### Determination of the biaxial strain in the (010) plane at which Ta2W3C2N3 (Amm2) attains a target mean nearest-neighbour distance

The question addressed was at which biaxial strain in the (010) plane the mean nearest-neighbour distance of Ta2W3C2N3 (Amm2) attains 2.15 Å, within 0.01 Å. It was answered by PET-MAD-S 1.6 calculations performed with UPET. Runs are available at -4.5, -3, -1.5 and 0 % only.

Initially, 0 % was used, and 2.19 Å was obtained. So far the result is too high. It is known that stretching a crystal usually moves its atoms apart. Accordingly, -3 % is chosen as the next setting, and 2.15 Å is obtained. With 2.15 Å at -3 %, the target of 2.15 Å is met. The search required two runs.